Using LDA in GPAW 26.7.0, we look for the pressure at which the minimum direct gap of HfSn3F10 (Pmmm) equals 2.33 eV to within 0.01 eV. Each crystal structure was first relaxed with PBE, and the calculations started from these geometries. Keep in mind that calculations are available only at 0, 3, 6, 9 and 12 GPa, so the answer has to be one of these settings.

At 3 GPa, the first calculation yields 2.29 eV. Since the result lies below the target and a single run shows no trend, we add a run at 6 GPa. It gives 2.26 eV. Fitting a straight line to the last two results suggests −1.0 GPa. Rounding to the nearest available setting, we run 0 GPa and get 2.33 eV. This is within the tolerance, so the search stops here.